**Selecting a candidate by band gap from crystals of four elements**

This memo reports a search among 10 crystals of four elements for one with a band gap of 2.475 eV, to within 0.100 eV. Candidates are calculated one after another with WC using GPAW. Before these calculations, all structures were relaxed using r2SCAN. The mean atomic mass of every candidate is already known and is listed below.

| candidate | structure | mean atomic mass (u) |
|---|---|---|
| Bi2Se2ICl | Pmn2_1 | 123 |
| YScV2O8 | I-4 | 30 |
| Ba2ScNbO6 | P4/mmm | 51 |
| Cu3Au2PdSn6 | R3 | 117 |
| Pb4Te2SeS | Pmmm | 149 |
| GeSb2Te2Se2 | I-4m2 | 104 |
| ZrHfGe2O6 | Amm2 | 51 |
| MgBeHgS3 | P3m1 | 55 |
| InCu2BS4 | I-4 | 48 |
| CuAgP2Se2 | Pmc2_1 | 65 |

For crystals of four elements, earlier results link a higher mean atomic mass to a smaller band gap in most cases. The choice of candidates follows that trend. A first calculation for MgBeHgS3 returns 1.152 eV. Too low. Moving to a lower mean atomic mass, the next candidate is YScV2O8 (30 u), which gives 2.454 eV. At 2.454 eV, YScV2O8 satisfies the target in two runs.